The task was to set the thickness of a film with (11-20) faces so that Cd2TeSe (P3m1) had a minimum direct gap of 1.55 eV, within 0.03 eV. Calculations with PBE in Quantum ESPRESSO answered it. A prior relaxation with PBEsol supplied the crystal structures. The available settings were 6.7, 8.9, 11.1 and 13.3 Å. No others could be used.

The search began at 11.1 Å, which gave 1.31 eV. The value lay below the target. One run could not tell us which way to move. At 8.9 Å, we got 1.56 eV. This was within the tolerance. The search stopped.